The target was a band gap of 2.42 eV, with a tolerance of 0.10 eV, and the candidates were 9 crystals that contain magnesium. Each run used HSE06@PBE in GPAW and covered a single candidate. The calculations started from structures that had been relaxed with PBEsol. The table below listed the candidates with their mean atomic mass, which was known before the search began.

| candidate | structure | mean atomic mass (u) |
|---|---|---|
| Mg3SbAs | P2/c | 54 |
| MgCdSnO3 | P3m1 | 51 |
| Mg2Zn4GaIn3O12 | Pm | 42 |
| MgAlPO5 | P2_1/c | 20 |
| MgZnO2 | P4mm | 30 |
| Mg2Cd3SeS4 | Imm2 | 59 |
| MgSnO3 | C2/m | 38 |
| CsMgAgSe2 | P-4m2 | 85 |
| SrMgSe2 | R-3m | 67 |

For crystals that contain magnesium, earlier results indicated that a higher mean atomic mass mostly went with a smaller band gap. We used this to choose among the candidates.

1. For the first candidate, Mg3SbAs, the calculation gave 0.98 eV.
2. Since the value was below the target, the search moved to a lower mean atomic mass with Mg2Zn4GaIn3O12, at 42 u, which gave 2.42 eV.

The search was finished after two runs: the value for Mg2Zn4GaIn3O12 came to 2.42 eV.